We look for a crystal with a density of states near the Fermi level of 1.58 states/eV per atom, give or take 0.05 states/eV per atom, among 11 crystals that contain platinum. The calculations use GAM in VASP 6.6.1 and are done for one candidate at a time. We start from known values. The volume per atom of each candidate has been calculated before, and the table shows the results.

| candidate | structure | volume per atom (Å³) |
|---|---|---|
| NiPt2Sn | P4/mmm | 15.609 |
| PtSi2 | fluorite | 15.589 |
| TaPt | CsCl type | 17.052 |
| NbPt2 | I4/mmm | 16.512 |
| Al3Ni2Pt | P4/mmm | 12.951 |
| AlCuPt2 | I4/mmm | 14.216 |
| TaPt2 | I4/mmm | 16.410 |
| TiPt | CsCl type | 16.127 |
| SrPtAs | P6_3/mmc | 25.018 |
| NbPt | CsCl type | 17.182 |
| VPt | CsCl type | 15.584 |

We can be guided by a trend seen before in crystals that contain platinum: those with a larger volume per atom mostly have a higher density of states near the Fermi level.

Our first choice is Al3Ni2Pt, which gives 0.39 states/eV per atom.

We are below the target, so we move to NbPt, with a larger volume per atom of 17.182 Å³. Its result is 1.60 states/eV per atom.

Since this crystal meets the target, the search is finished after two runs.